# Finding a target effective electron mass among crystals of space group Cm

Candidates: 13 crystals of space group Cm. Target: an effective electron mass of 0.17 mₑ, within 0.01 mₑ. Method mBJ, code VASP, one candidate per run. Geometries were taken from a prior relaxation with PBE.

Candidates and their minimum direct gap, from prior calculations:

\begin{tabular}{lr}
\hline
candidate & minimum direct gap (eV) \\
\hline
ScAlGaInO6 & 4.797 \\
Al5Sb2As2P & 1.540 \\
Ga4SbAsP2 & 0.897 \\
MgZn4CdO6 & 2.533 \\
Zn2GaIn3O8 & 2.386 \\
Zn2Al3GaO8 & 3.757 \\
Ga5Sb2As2P & 0.780 \\
Al2GaIn2N5 & 2.048 \\
LuGa3O6 & 4.499 \\
CdSnO3 & 2.142 \\
ZrSnPb2O6 & 3.249 \\
YAlGaN3 & 3.612 \\
Cd3TeSeS & 1.188 \\
\hline
\end{tabular}

In earlier results for crystals of space group Cm, the effective electron mass is mostly larger when the minimum direct gap is larger. This is used to choose the next candidate.

For MgZn4CdO6, the first candidate, the effective electron mass comes out as 0.36 mₑ. Since the value is above the target, a candidate with a smaller minimum direct gap follows: Cd3TeSeS, at 1.188 eV. Result: 0.19 mₑ. A straight line through the last two results puts the target at a minimum direct gap of about 1.030 eV. Of the remaining candidates, Ga4SbAsP2 comes nearest, with 0.897 eV. It gives 0.12 mₑ. Outcome: none. Interval for the minimum direct gap, from the results and the search rule: 0.897 eV to 1.188 eV. Untried candidates in that interval: none. Closest result: Cd3TeSeS, 0.19 mₑ.